At what share of Si replaced by C does the density of Si (P4_32_12) come to 3.46 g/cm³, within 0.03 g/cm³? This is settled by calculations with PBE in VASP. Calculations are available only at 0, 33.3, 58.3, 75 and 100 %.

A first calculation at 58.3 % gives 3.32 g/cm³. The value falls short of the target, and the way to go is not yet known. A run at 33.3 % gives 3.04 g/cm³. A linear estimate from the last two runs puts the target near 71 %. The closest setting available is 75 %, which gives 3.45 g/cm³. This lies within the tolerance, and the search ends after three runs.